### Screening crystals of space group Imm2 that contain sulfur by effective electron mass

Among 8 crystals of space group Imm2 that contain sulfur, one with an effective electron mass of 0.07 mₑ is sought, within 0.01 mₑ. The effective electron mass comes from PBEsol runs in VASP 6.6.1, one candidate after the other.

Known values of the minimum direct gap, from earlier calculations:

```json
[
  {"candidate": "BeCd2SeS2", "minimum direct gap (eV)": 1.5},
  {"candidate": "Na3LiZn2S4", "minimum direct gap (eV)": 1.6},
  {"candidate": "Mg5TeSe2S2", "minimum direct gap (eV)": 1.8},
  {"candidate": "Zn3Hg2SeS4", "minimum direct gap (eV)": 0.5},
  {"candidate": "In2Se2S", "minimum direct gap (eV)": 0.7},
  {"candidate": "Zn5Te2Se2S", "minimum direct gap (eV)": 1.0},
  {"candidate": "Be4PbSe4S", "minimum direct gap (eV)": 0.9},
  {"candidate": "Zn3TeSeS", "minimum direct gap (eV)": 1.0}
]
```

Earlier results for crystals of space group Imm2 that contain sulfur show that those with a larger minimum direct gap mostly have a larger effective electron mass. This guides the choice of candidate.

1. In2Se2S comes first. Its effective electron mass is 0.11 mₑ.
2. Too high. Next comes Zn3Hg2SeS4, with a smaller minimum direct gap of 0.5 eV. Result: 0.07 mₑ.

This is the crystal that was looked for, so the search ends.